Determination of the share of In replaced by Al at which GaInP2 (Cm) attains a prescribed lattice parameter a

It is asked at which share of In replaced by Al the lattice parameter a of GaInP2 (Cm) reaches 13.16 Å, within 0.02 Å. The question is answered by calculations with PET-MAD-S 1.6 in UPET. The settings open to calculation are restricted to 0, 33.3, 66.7 and 100 %.

The starting point is 100 %, for which 13.10 Å is found. A value that is too low was obtained in the first run, which used the end point of the range of settings. The remaining settings all lie on one side of it, and 33.3 % is taken next. It gives 13.31 Å. A linear estimate from the last two runs places the target at about 81 %. The run is therefore made at 66.7 %, the nearest available setting, and yields 13.20 Å. Between 66.7 % and 100 %, which are adjacent among the available settings, the result passes through the target of 13.16 Å. Neither setting, however, gives a value within the tolerance. The nearest value, 13.20 Å, is found at 66.7 %, and a straight line between the two results meets the target at about 80 %.